We look for the biaxial strain in the (001) plane at which Si2GeO6 (C222) has a strain normal to the plane of 1.412 %, within 0.300 %, and run CHGNet 0.3.0 calculations in the chgnet package to find it. Runs exist only at the following settings: -2.4, -1.2, +1.2 and +2.4 %.

At +2.4 %, the first calculation yields −3.272 %.

Because the value is too low and a crystal that is stretched in a plane usually gets thinner across it, the search chooses −1.2 % next. That run returns 1.616 %. With this result inside the tolerance, the search is complete.